Screening crystals that contain titanium for a target bulk modulus

The task is to find, among 11 crystals that contain titanium, a crystal with a bulk modulus of 149 GPa to within 3 GPa. Each candidate is calculated in turn with LDA in the unnamed plane-wave code. For each candidate, the volume per atom has already been calculated, and these values are collected in the following table.

| candidate | volume per atom (Å³) |
|---|---|
| Ti2Ag (I4/mmm) | 16.00 |
| TiO2 (I4_1/amd) | 11.03 |
| TiCo (CsCl type) | 12.23 |
| TiAl3 (I4/mmm) | 15.15 |
| Ti3Al (P-6m2) | 16.05 |
| TiSi2 (Cmcm) | 13.60 |
| TiH2 (I4/mmm) | 6.80 |
| BaTiO3 (R3m) | 12.28 |
| TiSi (Cmmm) | 13.76 |
| Ti3Al (P6_3/mmc) | 15.59 |
| TiSi2 (Fddd) | 13.49 |

The choice of candidates was guided by earlier results for crystals that contain titanium, in which a larger volume per atom mostly came with a lower bulk modulus.

Starting with TiAl3, the calculated bulk modulus is 117 GPa. This is too low, so a crystal with a smaller volume per atom comes next: TiCo, whose volume per atom is 12.23 Å³. It gives 210 GPa. Following a linear estimate of about 14.15 Å³ for the volume per atom, we choose TiSi, the closest remaining candidate at 13.76 Å³, and obtain 147 GPa. That places it within the tolerance, and the search concludes after three runs.